# Tuning the ionisation energy of Si (diamond) by thickness of a hydrogen-capped film with (001) faces

Search for the thickness of a hydrogen-capped film with (001) faces that brings the ionisation energy of Si (diamond) to 5.46 eV, within 0.01 eV, using r2SCAN calculations in VASP. All crystal structures had first been relaxed with PBEsol. Possible settings for the runs: 5.4, 6.8, 8.2 and 9.5 Å only.

Began at 8.2 Å and got 5.32 eV.
That is below the target. With only one point the direction is unclear, so a second run at 5.4 Å, giving 5.56 eV.
Between 5.4 Å and 8.2 Å the target must be crossed, so 6.8 Å next. Result: 5.46 eV.
That meets the target of 5.46 eV within tolerance. No further runs needed.